## Pressure as a route to a target density in HgTe (P6_3/mmc)

Task: find the pressure that gives HgTe (P6_3/mmc) a density of 8.50 g/cm³, within 0.02 g/cm³. The answer comes from PBEsol calculations done in VASP. Only 0, 0.5, 1 and 2 GPa are possible as settings for the runs.

The first run, at 0 GPa, gives 8.07 g/cm³.

The current result is too low, and pressure raises the density. The search therefore continues with 1 GPa, which gives 8.30 g/cm³.

By a linear estimate from the last two runs, the target lies at about 1.87 GPa. The next run uses the nearest setting, 2 GPa, and gives 8.49 g/cm³.

That lies within the tolerance around the target of 8.50 g/cm³. The search stops here.